Calculations with LDA in Quantum ESPRESSO 7.5 are used to search 8 crystals that contain scandium for a formation energy of −1.7547 eV/atom, within 0.0600 eV/atom. One candidate is calculated at a time.

Values of the mean nearest-neighbour distance from earlier calculations are available for all candidates and are tabulated below.

| candidate | structure | mean nearest-neighbour distance (Å) |
|---|---|---|
| YScN2 | C2/m | 2.28 |
| ScAlGa2N4 | Cmmm | 2.06 |
| ScNiAs | half-Heusler | 2.47 |
| YScAl2N4 | I-4m2 | 2.02 |
| Sc3AlPb | Pm-3m | 2.70 |
| MgScAu2 | Heusler | 2.83 |
| La2ScFeO6 | P4/mmm | 2.06 |
| ScNbTe4 | P-6m2 | 2.83 |

Among crystals that contain scandium, a larger mean nearest-neighbour distance has in earlier results mostly gone with a higher formation energy. The choice of candidates is guided accordingly.

For La2ScFeO6, the first candidate, the calculated formation energy is −3.2351 eV/atom. With the result too low, a candidate with a larger mean nearest-neighbour distance is selected, namely ScNiAs at 2.47 Å. It yields −1.0778 eV/atom. Drawing a straight line through the two most recent results gives a mean nearest-neighbour distance of roughly 2.34 Å. Among those left, YScN2 (2.28 Å) is nearest and yields −2.1482 eV/atom. The search is closed without a match. Based on the results obtained and the rule used to guide the search, the desired crystal should have a mean nearest-neighbour distance between 2.28 Å and 2.47 Å, but none of the remaining candidates falls in that range. The closest result was that of YScN2, at −2.1482 eV/atom.